The aim is to find the biaxial strain in the (100) plane that gives CrWSi2Ge2 (Amm2) a strain normal to the plane of -0.31 %, to within 0.07 %. We run calculations with r2SCAN in the unnamed plane-wave code to find it. The runs are limited to -2, -1, +1 and +2 %.

We start at -2 %. The result is 0.71 %. The result was too high, so the setting had to change. From physics, a crystal that is stretched in a plane usually gets thinner across it. This points to -1 %, which gave 0.35 %. The last two runs give a linear estimate of about +0.8 %. The nearest available setting is +1 %. It gives -0.35 %. This is within the tolerance of the target, so the search ends.